We ask at which biaxial strain in the (11-20) plane the mean nearest-neighbour distance of ZrNb2MoN4 (P-3m1) reaches 2.1974 Å within 0.0020 Å, and answer this with PET-OMAD-S calculations in UPET 0.3.1. We compute this quantity only at -2, -1, 0, +1 and +2 %.

A first calculation at -2 % gives 2.1857 Å. With the current value too low, we turn to -1 %, because stretching a crystal usually moves its atoms apart. This run yields 2.1966 Å. The result meets the tolerance, and no further runs are needed.